Finding the biaxial strain in the (111) plane that gives Ca3In (Fm-3m) the wanted Fermi velocity

Goal: find the biaxial strain in the (111) plane at which the Fermi velocity of Ca3In (Fm-3m) is 4.383 ×10⁵ m/s, give or take 0.008 ×10⁵ m/s. The calculations are done with r2SCAN in the unnamed code. Only a fixed set of settings is available for runs, namely -0.75, 0, +0.75 and +1.5 %.

The first result, at 0 %, is 4.275 ×10⁵ m/s.

The value is too low, but one run does not show the direction. We try +0.75 % next and get 4.328 ×10⁵ m/s.

A straight line through the last two runs reaches the target at about +1.53 %. The nearest available setting is +1.5 %, which gives 4.384 ×10⁵ m/s.

With 4.384 ×10⁵ m/s at +1.5 %, we are within range of 4.383 ×10⁵ m/s. The search needed three runs.